At which biaxial strain in the (0001) plane does the mean nearest-neighbour distance of Ni6Ge2P (P-62m) reach 2.2737 Å, within 0.0010 Å? Calculations with PBEsol in GPAW 26.7.0 should answer this. Keep in mind that runs are restricted to -1, 0, +1 and +2 %.

Run one is at 0 % and yields 2.2818 Å. The value so far is too high. Since stretching a crystal usually moves its atoms apart, the next setting to try is −1 %. It gives 2.2739 Å. Good enough. The search is finished.